## Finding the strain along [001] under uniaxial stress that gives LaPd2Ge2 (I4/mmm) the volume per atom we want

Our task is to find the strain along [001] under uniaxial stress at which LaPd2Ge2 (I4/mmm) has a volume per atom of 19.40 Å³, within 0.01 Å³. We shall do this by running r2SCAN calculations in VASP. Each calculation has to use one of the settings listed here: -4.5, -3, -1.5 and 0 %.

At 0 %, the first run comes out at 19.46 Å³.
At the moment the value is too high. It helps to recall that stretching a crystal usually gives it more volume. Following this, we choose -1.5 %, and the result is 19.40 Å³.
This is within the tolerance, so the search ends here.